Aim: find the biaxial strain in the (11-20) plane at which Zn2SiSnO6 (R3) has a minimum direct gap of 1.76 eV, within 0.02 eV. Calculations with LDA in SIESTA. The calculations can be done at 0, +1, +2 and +3 % and at no other settings.

Run 1, at 0 %, gives 2.21 eV. The starting setting was the end of the available range, and its value was too high. The search can move in one direction only. Next: +1 %, giving 2.06 eV. A linear estimate gives about +3.0 %. Run at +3 %, nearest possible: 1.76 eV. The target was 1.76 eV, and this result is within tolerance. Done.